For GaBAs2 (R3m), find the pressure that gives a volume per atom of 17.453 Å³, to within 0.090 Å³. You compute each setting with PET-MAD-S 1.6 in UPET. Only the settings 0, 3, 6 and 12 GPa are available for runs.

Run one uses 0 GPa and returns 18.007 Å³.

The current value is too high. From physics we know that pressure lowers the volume per atom, so 3 GPa is the sensible next choice. It yields 17.459 Å³. This lies within the tolerance, so the search stops.